The question is which of 11 crystals that contain silicon has a band gap of 0.94 eV, within 0.03 eV. The band gap is calculated with LDA in CP2K 2026.2, one candidate at a time. Before these calculations, the structures were relaxed with HSE06, a different method. The mean atomic mass of each candidate is already known and is listed below.

| candidate | mean atomic mass (u) |
|---|---|
| SiC (R3m) | 20.05 |
| MgSiSbAs (P-4) | 62.27 |
| SiGe2SnC4 (I2_12_12_1) | 42.51 |
| CdSiP2 (I-42d) | 50.61 |
| Si3Ge4SnC8 (Fmm2) | 36.85 |
| MgSiSbAs (I2_12_12_1) | 62.27 |
| MgSiAs2 (I-42d) | 50.56 |
| GeSiC2 (P-4m2) | 31.18 |
| SiGe4Sn3C8 (Fmm2) | 48.18 |
| MgSiSb2 (I-42d) | 73.98 |
| Cd2SiSnP4 (I-4) | 61.94 |

Earlier results for crystals that contain silicon show that those with a higher mean atomic mass mostly have a smaller band gap. I used this to choose the candidates.

SiGe2SnC4 comes first. The calculation gives 1.51 eV.

The value is too high, so a higher mean atomic mass is needed. MgSiSbAs (P-4), at 62.27 u, gives 1.05 eV.

That is too high, so the next candidate has a higher mean atomic mass: MgSiSb2, at 73.98 u. It gives 0.92 eV.

This crystal is the one being sought, so the search ends after three runs.